**Finding the pressure that gives Sn3N4 (Fd-3m) the wanted band gap**

Goal: find the pressure at which Sn3N4 (Fd-3m) has a band gap of 1.15 eV, give or take 0.03 eV. Method: LDA in CP2K 2026.2. The settings we could run are 0, 3, 6, 9 and 12 GPa. Nothing in between was computed.

Run 1 at 0 GPa comes out at 0.97 eV. The value from the first run is too low, and that run used the end setting of the range. So the only settings worth trying are on the opposite side. With 6 GPa the result is 1.30 eV. A straight line through the last two runs reaches the target at about 3.3 GPa. The nearest available setting is 3 GPa, which gives 1.14 eV. Good enough. The search ends here, after three runs in total.